The surface energy of films that contain gallium: locating a chosen value

Here 9 films that contain gallium are searched for a surface energy of 0.47 J/m², within 0.02 J/m², with one candidate at a time calculated by PBE in VASP. Earlier calculations provide the mean nearest-neighbour distance for every candidate, as collected in the following table.

<table>
<tr><th>candidate</th><th>crystal structure</th><th>film</th><th>mean nearest-neighbour distance (Å)</th></tr>
<tr><td>Ga5SbP4(100)</td><td>Imm2</td><td>4.0 Å</td><td>2.347</td></tr>
<tr><td>Ga2InSb2As(11-20)</td><td>P3m1</td><td>4.4 Å</td><td>2.585</td></tr>
<tr><td>GaIn2P3(100)</td><td>I-4m2</td><td>4.1 Å</td><td>2.423</td></tr>
<tr><td>AlGaPN(11-20)</td><td>P3m1</td><td>5.2 Å</td><td>2.000</td></tr>
<tr><td>Ga6As5P(010)</td><td>Cm</td><td>12.1 Å</td><td>2.435</td></tr>
<tr><td>Ga2O3(0001)</td><td>R-3c</td><td>6.8 Å</td><td>1.887</td></tr>
<tr><td>GaNi2As(010)</td><td>Pmc2_1</td><td>17.4 Å</td><td>2.347</td></tr>
<tr><td>Al2Ga2AsP3(11-20)</td><td>R3m</td><td>3.9 Å</td><td>2.323</td></tr>
<tr><td>Ga3SbAsP(100)</td><td>Imm2</td><td>4.1 Å</td><td>2.412</td></tr>
</table>

Since earlier results for films that contain gallium show a larger mean nearest-neighbour distance mostly going with a lower surface energy, the candidates are chosen accordingly. Calculated first, Ga2O3(0001) gives 0.83 J/m². That is too high, so a crystal with a larger mean nearest-neighbour distance comes next: Al2Ga2AsP3(11-20), whose mean nearest-neighbour distance is 2.323 Å. It gives 0.59 J/m². Taking a straight line through the last two results, a mean nearest-neighbour distance of about 2.541 Å should meet the target. This makes Ga2InSb2As(11-20), at 2.585 Å, the next choice, and it gives 0.29 J/m². By a linear estimate from the last two results, the target corresponds to a mean nearest-neighbour distance of about 2.428 Å. The closest remaining candidate, GaIn2P3(100) at 2.423 Å, gives 0.48 J/m². Since this is within the tolerance of the target value, this crystal is the one that was looked for, found after four runs.